### A search of crystals that contain indium for a given band gap

Among 11 crystals that contain indium, one with a band gap of 2.6 eV, within 0.1 eV, is sought. Calculations use PBE in CP2K 2026.2, one candidate per run. Structural relaxation was done separately, with PBEsol, before these runs. Known mean atomic mass for all candidates is listed below.

| candidate | structure | mean atomic mass (u) |
|---|---|---|
| AlGaInB5N8 | Pm | 23.6 |
| ScInN2 | P4/mmm | 46.9 |
| Sc3InN4 | P4/mmm | 38.2 |
| GaIn7Sb7N | Cm | 108.7 |
| InAg2Sn | P4/mmm | 112.3 |
| Ga3In2As3N2 | C2 | 69.2 |
| In3Ag6Au5 | P3m1 | 141.2 |
| LuGa2InO6 | P-3m1 | 52.5 |
| InSb | zinc blende | 118.3 |
| ScIn2N3 | P-3m1 | 52.8 |
| Al2InB5N8 | I-4m2 | 20.9 |

Among crystals that contain indium, a higher mean atomic mass has mostly gone with a smaller band gap in earlier results. The search uses this to choose candidates.

ScInN2 is calculated first and gives 0.6 eV. To raise the value, AlGaInB5N8 (mean atomic mass 23.6 u, so lower) is tried: 2.6 eV. AlGaInB5N8 yields 2.6 eV and satisfies the target of 2.6 eV.